Tuning the volume per atom of MgZn5O6 (P3m1) through the biaxial strain in the (10-10) plane

Using LAMMPS 22 Jul 2025 and rigid-ion Morse, we look for the biaxial strain in the (10-10) plane at which the calculated volume per atom of MgZn5O6 (P3m1) equals 11.58 Å³, allowing a deviation of 0.03 Å³. The calculations in this exercise can only be run at the following settings: -3, -1.5, 0, +1.5 and +3 %.

We begin with a run at 0 %, which gives 11.70 Å³. Since the value is too high and stretching a crystal usually gives it more volume, there is no need to test settings on the other side. The next run, at −3 %, produces 11.42 Å³. A straight line through the last two runs reaches the target at about −1.3 %. The nearest available setting is −1.5 %, and it gives 11.56 Å³. That is close enough to the target of 11.58 Å³, and the search stops after three runs.